**Pressure as a means of setting the minimum direct gap of LiSiBO4 (I-4)**

At what pressure does the minimum direct gap of LiSiBO4 (I-4) reach 10.156 eV, within 0.040 eV? We answer this with mBJ calculations in VASP 6.6.1. The geometries were taken from a preceding relaxation with PBEsol. Runs are limited to 0, 5, 10 and 15 GPa, and no intermediate settings are available.

At 0 GPa, the starting point, the result is 9.437 eV.

At the extreme setting used first, the value was too low. Settings on one side are therefore the only ones left, and 5 GPa was tried next. It gave 9.738 eV.

From the last two runs, a linear estimate puts the target at roughly 11.9 GPa. The run at 10 GPa, the nearest available setting, gives 10.000 eV.

A linear estimate from the last two results places the target near 13.0 GPa. We therefore run at 15 GPa, the closest available setting, and obtain 10.147 eV.

With this, the target of 10.156 eV is met within the tolerance, and the search stops here.